# The density of BaTiO3 (cubic perovskite) as a function of the pressure

The question here is which pressure brings the density of BaTiO3 (cubic perovskite) to 6.016 g/cm³ within 0.008 g/cm³, and we address it with PBE in Quantum ESPRESSO. Runs were possible at 0, 1.5, 3 and 4.5 GPa and at no other settings, which limits the question to these points.

The search opens with a run at 0 GPa, which gives 5.959 g/cm³. The value so far was too low. Because pressure raises the density, the next run used 3 GPa, which gave 6.065 g/cm³.

Following a linear estimate of about 1.6 GPa from the last two runs, we take the closest available setting, 1.5 GPa, which gives 6.013 g/cm³. The result falls within the tolerance, which ends the search after three runs.